Among 11 crystals that contain sulfur, we looked for a crystal with a volume per atom of 32.218 Å³, within 0.400 Å³. Each candidate was calculated separately with PBEsol in Quantum ESPRESSO. Before the search, the mean atomic mass of every candidate was already known. The values are listed here.

| candidate | structure | mean atomic mass (u) |
|---|---|---|
| ZnHgSnSe2S2 | C2 | 86.7 |
| Cd2HgS3 | P3m1 | 86.9 |
| Pb4Te2SeS | R3m | 149.4 |
| K2Hg3Pb2S8 | C2 | 90.1 |
| BaS | NiAs type | 84.7 |
| LaSF | P4/nmm | 63.3 |
| MnPb2S3 | C2/m | 94.3 |
| Mg2HgTeSeS | Pm | 81.3 |
| Zn4TeSe2S | P-42m | 72.4 |
| BePb3SeS3 | R3m | 100.7 |
| Hg2Pb2SeS3 | P3m1 | 123.8 |

Among crystals that contain sulfur, earlier results indicated that the volume per atom was mostly larger where the mean atomic mass was higher. The search was guided by this.

1. First, K2Hg3Pb2S8 was calculated, giving a volume per atom of 28.354 Å³.
2. With the result too low, we chose BePb3SeS3, whose mean atomic mass of 100.7 u was higher. Its calculation gave 27.363 Å³.
3. With BePb3SeS3, the result moved away from the target although the rule of thumb suggested otherwise, so the mean atomic mass was not the only factor at work. The search continued. Because the last result was too low, Hg2Pb2SeS3, with a higher mean atomic mass of 123.8 u, was calculated next and gave 30.411 Å³.
4. That was too low, so a crystal with a higher mean atomic mass came next: Pb4Te2SeS, whose mean atomic mass was 149.4 u. It gave 32.510 Å³.

With this result close enough to 32.218 Å³, the search among the crystals was complete.